Calculations with r2SCAN in the unnamed code are used to identify, among 13 films with (11-20) faces, a crystal with a surface energy of 0.98 J/m², within 0.10 J/m². Candidates are taken one at a time. The candidates and their mean nearest-neighbour distances, taken from earlier calculations, are as follows.

```
candidate           crystal structure    film  mean nearest-neighbour distance (Å)
TiTaNbC3(11-20)                  P3m1   9.3 Å                                2.128
AlGaBAs3(11-20)                  P3m1   3.8 Å                                2.188
Co2NiSi6(11-20)                 P-3m1   5.7 Å                                2.279
ZnAl4As4Se(11-20)                 R3m   6.0 Å                                2.410
Al2GaIn2As5(11-20)                R3m   8.3 Å                                2.489
Al3Ag(11-20)                    P-6m2  13.0 Å                                2.754
MgZnO2(11-20)                    P3m1   8.2 Å                                1.920
HfCdO3(11-20)                     R3c   8.3 Å                                2.050
GaIn4P5(11-20)                    R3m   8.2 Å                                2.472
MoSiC2(11-20)                  P6_3mc   6.1 Å                                1.863
In4CdSb4S(11-20)                  R3m   9.1 Å                                2.719
NiS(11-20)                        R3m   4.7 Å                                2.206
NbN(11-20)                    WC type   4.4 Å                                2.113
```

Among films with (11-20) faces, earlier calculations indicate that those with a larger mean nearest-neighbour distance generally have a lower surface energy, and the selection was made on this basis.

The search begins with MoSiC2(11-20), which gives 1.93 J/m².

This result is too high, so a crystal with a larger mean nearest-neighbour distance is taken next: TiTaNbC3(11-20), with 2.128 Å. It gives 3.54 J/m².

The calculation for TiTaNbC3(11-20) moved the result away from the target, in contradiction to the rule of thumb. The mean nearest-neighbour distance alone does not decide the outcome, and further candidates are calculated. Since the result is too high, Al3Ag(11-20) is chosen next for its larger mean nearest-neighbour distance of 2.754 Å. Its calculated value is 1.02 J/m².

This crystal is therefore the one sought.